Which of 11 crystals that contain nitrogen has a minimum direct gap of 0.7 eV, within 0.1 eV? We calculate the minimum direct gap one candidate at a time with LDA in FLEUR. Before the calculations, each crystal structure was relaxed with PBEsol.

For all candidates, the mean atomic mass is available beforehand:

| candidate | mean atomic mass (u) |
|---|---|
| TaNb3N4 (C2) | 64.5 |
| AlN (wurtzite) | 20.5 |
| Ga2InN3 (I-4m2) | 49.4 |
| ScGaN2 (P-4m2) | 35.7 |
| Y2AlGaN4 (P2/m) | 41.3 |
| YSc2GaN4 (I-4m2) | 38.1 |
| Li4HN (I4_1/a) | 7.1 |
| Al2GaInN4 (P-42m) | 36.8 |
| YSc2In2N5 (R3m) | 47.8 |
| Y2Al3N5 (R-3m) | 32.9 |
| GaAl3N4 (P-43m) | 25.8 |

Among crystals that contain nitrogen, previous calculations indicate that those with a higher mean atomic mass tend to have a smaller minimum direct gap. The search uses this trend.

The first candidate is Al2GaInN4, with a minimum direct gap of 1.9 eV. Since the value lies above the target, we choose Ga2InN3, a crystal with a higher mean atomic mass (49.4 u). It returns 0.7 eV. This is the crystal sought, and the search ends after two runs.